Target bulk modulus among crystals that contain tantalum

Candidates are taken from 17 crystals that contain tantalum and calculated one by one with the unnamed plane-wave code at the PBE level, until one has a bulk modulus within 8.0 GPa of 198.5 GPa. Values of the volume per atom, known from earlier calculations, are:

```
candidate           volume per atom (Å³)
TiTaSi2Ge2 (F222)                 15.336
TiTaN2 (R-3m)                     10.201
TaNb2N3 (P-6m2)                   10.940
TaNb2Ge6 (C222)                   16.434
Ta4Co7Ge6 (Im-3m)                 13.580
LiTaO3 (R3c)                      10.832
TiTaN2 (Imm2)                     10.394
TaW3 (R-3m)                       16.537
HfTaC2 (P4/mmm)                   11.810
TaNb3P4 (C2)                      15.967
Ta2NbC3 (P-3m1)                   11.233
TaPO5 (P4/nmm)                    12.294
Zr2HfTa3N6 (P-62m)                11.302
TaNbCoRu5 (Immm)                  14.381
LaTaO4 (C2/c)                     14.100
Ta6C2N (P312)                     13.766
TiTaAl8 (P2/m)                    16.836
```

For crystals that contain tantalum, earlier results indicate that the bulk modulus is mostly lower where the volume per atom is larger. Candidates are selected accordingly. For TiTaN2 (Imm2), the first candidate, the calculation gives 290.9 GPa. Since the value is above the target, Ta4Co7Ge6 is chosen for its larger volume per atom (13.580 Å³). Result: 201.0 GPa. This crystal is the one that was looked for.